# Screening crystals of space group Amm2 for a target minimum direct gap

To find a minimum direct gap of 4.15 eV within 0.10 eV among 14 crystals of space group Amm2, we calculated the candidates one at a time with rev-vdW-DF2 in VASP. The formation energy of every candidate is already known from earlier calculations:

| candidate | formation energy (eV/atom) |
|---|---|
| ScNbF8 | -3.4706 |
| SnPbNF | -0.5751 |
| PbSnS2 | -0.6102 |
| SnPbTeS | -0.3607 |
| NbInF8 | -2.8846 |
| KInBrCl | -1.4464 |
| VSn2SbO6 | -1.7052 |
| SnPbSe2 | -0.4991 |
| Co2I3Cl3 | -0.5987 |
| AlB7N8 | -1.1788 |
| InAgBrCl | -0.6706 |
| SnPbTe2 | -0.3118 |
| MgPbSeS | -0.7508 |
| MgPb5Se2S4 | -0.6483 |

Since earlier results for crystals of space group Amm2 show a higher formation energy mostly going with a smaller minimum direct gap, the search follows that pattern when choosing candidates.

1. The first candidate is MgPb5Se2S4, with a minimum direct gap of 0.89 eV.
2. Since that is too low, we pick ScNbF8, whose formation energy is lower at -3.4706 eV/atom. Its result is 4.10 eV.

That fits, so the search stops with this crystal.